The target is a volume per atom of 31.51 Å³ for GaIn3Sb2As2 (Pmm2), within 0.01 Å³. We calculate with PET-OMat-S in UPET 0.3.1 to locate the strain along [010] under uniaxial stress that gives it. Runs are available at -1, -0.5, 0, +0.5 and +1 % and at no other setting.

At 0 %, the first calculation yields 31.44 Å³. It is known that stretching a crystal usually gives it more volume. As the present result is too low, the search continues with +0.5 % and finds 31.51 Å³. The value is close enough to the target, so the search concludes after two runs.